This search looks for the pressure that brings the shortest interatomic distance of TaAs (I4_1md) to 2.55 Å. A deviation of up to 0.01 Å is accepted. All runs use r2SCAN in the unnamed code. Calculations could be carried out at 0, 2.1, 4.5, 9, 15 and 22.5 GPa and at no other settings.

Run one is at 4.5 GPa, with a result of 2.59 Å. The value obtained so far is too high. Since pressure usually brings the atoms closer together, the search moves to 22.5 GPa. This run gives 2.53 Å.

By a linear estimate, the target lies at roughly 16.5 GPa. The run is made at 15 GPa, the nearest available setting. It returns 2.55 Å. This value meets the target of 2.55 Å within the tolerance. The search is complete.